Which share of Pd replaced by Cu brings Pd (fcc) to the set maximum zone-centre vibration frequency

Target: a maximum zone-centre vibration frequency of 242 cm⁻¹ for Pd (fcc), within 2 cm⁻¹, to be reached by adjusting the share of Pd replaced by Cu. Runs use PBEsol in VASP 6.6.1. Runs are possible only at 0, 25, 50, 75 and 100 %.

Starting at 0 %: 226 cm⁻¹. Result too low at the extreme setting used first. Only one side is left to try, starting with 25 %: 237 cm⁻¹. Right direction, but too short a step. Going further, to 50 %, gives 243 cm⁻¹. The search ends with this run, as the result lies within the tolerance.